We search for the share of Ta replaced by Hf that sets the mean nearest-neighbour distance of TaC (rock salt) to 2.298 Å within 0.009 Å. Each run uses PBE in VASP 6.6.1. Calculations are available only at 0, 33.3, 66.7 and 100 %.

Our first run uses 33.3 % and returns 2.253 Å. The result lies below the target. A second run at 0 % is needed to find the direction. It yields 2.239 Å. The previous step increased the distance to the target. We therefore try 100 % on the other side. The result is 2.323 Å. The last two runs define a straight line. This line meets the target at about 70 %. We use 66.7 %, the nearest available setting, and obtain 2.276 Å. The closest result, 2.276 Å, comes from 66.7 %. It still lies outside the tolerance. The target of 2.298 Å lies between the results of the neighbouring settings 66.7 % and 100 %. A linear interpolation between them gives about 82 %. No setting therefore satisfies the target.

The following table records each run in the sequence in which it was carried out.

| share replaced (%) | mean nearest-neighbour distance (Å) |
|---|---|
| 33.3 | 2.253 |
| 0 | 2.239 |
| 100 | 2.323 |
| 66.7 | 2.276 |